**Density of PdGe (Pnma) as a function of share of Ge replaced by Si**

At what share of Ge replaced by Si does the density of PdGe (Pnma) come to 9.4 g/cm³, within 0.1 g/cm³? Calculations with PBEsol in VASP 6.6.1 answer this. Results are available solely for 0, 25, 50, 75 and 100 %.

Run one, at 75 %, gives 8.1 g/cm³. The value is too low, and one run does not show which way to go, so 100 % is tried next: 7.7 g/cm³.

The last step went the wrong way, so 50 %, on the other side, is next, giving 8.6 g/cm³. A linear estimate places the target at about 6 %. The run at the nearest setting, 0 %, yields 9.4 g/cm³. As this lies within the tolerance, no further runs are needed. The search took four runs.